The target is a lattice parameter a of 6.2655 Å ± 0.0100 Å for Fe6TeSe5 (R32). The pressure is varied, and each setting is evaluated with r2SCAN in VASP. Runs can be carried out at 0, 2, 4 and 8 GPa and at no other settings.

The search was started at 8 GPa, where a value of 6.1722 Å was obtained. As the result is too low and pressure usually shortens the lattice parameters, the search was moved accordingly. With 2 GPa, 6.3316 Å was obtained. Joining the last two results by a straight line puts the target at roughly 4.5 GPa. At 4 GPa, the nearest available setting, the result was 6.2716 Å. With this result inside the tolerance, the search was concluded after three runs.